### Finding the biaxial strain in the (001) plane that sets the volume per atom of AlGaAsP (Pmm2)

Which biaxial strain in the (001) plane gives AlGaAsP (Pmm2) a volume per atom of 21.784 Å³, within 0.030 Å³? Runs with GFN1-xTB in tblite 0.8.0 are used to find it. Runs are available only at -3, -2, -1 and 0 %.

At 0 %, the first run gives 22.209 Å³. The last result was too high. The next setting was chosen on the side indicated by a known effect. That effect is that stretching a crystal usually gives it more volume. With −1 %, the value is 21.993 Å³. A linear estimate from the last two runs puts the target near −2.0 %. The closest setting is −2 %, which gives 21.767 Å³. This is within the tolerance of the target, so the search stops.

Below is a table of all runs from this description, listed in order of execution.

```
strain (%),volume per atom (Å³)
0,22.209
-1,21.993
-2,21.767
```